## Targeting a given exciton binding energy within crystals of space group Fm-3m

Among 8 crystals of space group Fm-3m, we seek one whose exciton binding energy is 0.49 eV within 0.02 eV, calculating candidates one by one with G0W0+BSE in VASP. Structural relaxation preceded these calculations and used r2SCAN.

The table below lists the refractive index at 589 nm with excitons of every candidate, taken from earlier calculations.

<table>
<tr><th>candidate</th><th>refractive index at 589 nm, with excitons</th></tr>
<tr><td>Sr2TaAlO6</td><td>2.03</td></tr>
<tr><td>Ba2ZrTiO6</td><td>2.33</td></tr>
<tr><td>Rb2PtCl6</td><td>1.84</td></tr>
<tr><td>Ba2ScTaO6</td><td>2.19</td></tr>
<tr><td>Ba2TiSnO6</td><td>2.21</td></tr>
<tr><td>Ca2TaAlO6</td><td>2.02</td></tr>
<tr><td>Ba2TaAlO6</td><td>2.10</td></tr>
<tr><td>Ba2HfTiO6</td><td>2.28</td></tr>
</table>

Earlier results for crystals of space group Fm-3m show that those with a higher refractive index at 589 nm with excitons mostly have a smaller exciton binding energy, and this guides the choice of candidates.

Calculation starts with Sr2TaAlO6, whose exciton binding energy comes out at 0.95 eV. Since the result exceeds the target, the next choice is Ba2ScTaO6, whose refractive index at 589 nm with excitons of 2.19 is higher. It yields 0.48 eV. With this result the crystal sought is found, and no further candidates are examined.